# Searching among crystals of space group I-4m2 that contain tellurium for a chosen lattice parameter a

The question is which of 9 crystals of space group I-4m2 that contain tellurium has a lattice parameter a of 4.1585 Å, to within 0.0800 Å. Candidates are calculated one after the other with LDA in SIESTA.

The mean atomic mass is already known for every candidate. The table below lists it.

```
candidate   mean atomic mass (u)
GeBiSbTe4                    131
Sc2GeTe4                      96
GaInGeTe4                    110
SnBiSbTe4                    137
PbBiSbTe4                    150
ScInGeTe4                    106
PbSb2Te4                     137
Zn3Te2Se                      88
Al2CuAsTe2                    75
```

Earlier results for crystals of space group I-4m2 that contain tellurium show that a higher mean atomic mass mostly goes with a larger lattice parameter a. This trend guides the choice of candidates.

1. For the first candidate, SnBiSbTe4, the lattice parameter a is 6.1784 Å.
2. Too high a value calls for a lower mean atomic mass. The candidate Al2CuAsTe2, with 75 u, is calculated next and gives 4.1280 Å.

This crystal is therefore the one sought, and the search ends.